For Ge3SnSe4 (Pm), the goal is a band gap of 0.48 eV within 0.02 eV, and the biaxial strain in the (001) plane that gives it is sought through rev-vdW-DF2 calculations in Quantum ESPRESSO. The available settings were limited to -0.75, 0, +0.75 and +1.5 %.

At 0 %, the first run yields 0.63 eV. This is too high, and one run does not show which way to go, so a second run is made at +0.75 %. It gives 0.77 eV. Drawing a straight line through the last two results puts the target at about -0.80 %. Of the available settings, -0.75 % is nearest, and it gives 0.48 eV. That result lies close enough to 0.48 eV, so no further run is needed.